### A search among crystals that contain carbon for a given minimum direct gap

The target is a minimum direct gap of 8.5 eV, within 0.2 eV. There are 12 crystals that contain carbon to choose from. Each is calculated in turn with G0W0@HSE06 in VASP. All structures come from an earlier relaxation with HSE06+D3.

The following table lists the candidates with their mean atomic mass, known beforehand.

```
candidate,mean atomic mass (u)
CSO (R3m),20.0
H4CSN2 (Pmc2_1),9.5
Te2C (Pbcn),89.1
TeH4CN2 (Pnma),21.5
CO2 (Pbcn),14.7
SeCO (R3m),35.7
H4SeCN2 (Pmc2_1),15.4
H4CN2O (Pnma),7.5
H4CN2O (P-42_1m),7.5
CS2 (Pbcn),25.4
TeCO (R3m),51.9
RuC3Br2O3 (C2/m),38.3
```

We choose candidates using a trend in earlier results for crystals that contain carbon. In these, the minimum direct gap is mostly smaller when the mean atomic mass is higher.

First, RuC3Br2O3 is calculated. The result is 5.3 eV.

This is too low, so the next candidate has a lower mean atomic mass: H4CN2O (P-42_1m), with 7.5 u. It gives 8.4 eV.

The result is close enough to the target of 8.5 eV. This crystal is the answer, found after two runs.